### Matching a target maximum zone-centre phonon frequency without LO shift within crystals with the rock-salt structure

Which of 14 crystals with the rock-salt structure has a maximum zone-centre phonon frequency without LO shift of 96.5 cm⁻¹, within 10.0 cm⁻¹? I calculate the maximum zone-centre phonon frequency without LO shift one candidate at a time with MACE-MPA-0 in MACE. Earlier calculations supply the following bulk moduli for the candidates.

| candidate | bulk modulus (GPa) |
|---|---|
| InAs | 63.2 |
| ThN | 170.1 |
| ScN | 190.8 |
| PbS | 50.0 |
| TiC | 274.6 |
| CdSe | 56.9 |
| PbTe | 38.5 |
| GaAs | 74.5 |
| ScS | 105.2 |
| YS | 89.8 |
| LaS | 81.3 |
| ScAs | 83.3 |
| YN | 157.9 |
| MgO | 147.8 |

Within crystals with the rock-salt structure, earlier results link a higher bulk modulus to a higher maximum zone-centre phonon frequency without LO shift in most cases. I let this steer the search.

My first run is for PbS. The maximum zone-centre phonon frequency without LO shift is 23.9 cm⁻¹.

That is too low, so I turn to a crystal with a higher bulk modulus: YS, at 89.8 GPa. It gives 240.0 cm⁻¹.

From a straight line through the two latest results, the target lies near a bulk modulus of 63.4 GPa. InAs, with 63.2 GPa, is closest and gives 94.0 cm⁻¹.

The result is close enough to 96.5 cm⁻¹. I take this crystal as the answer.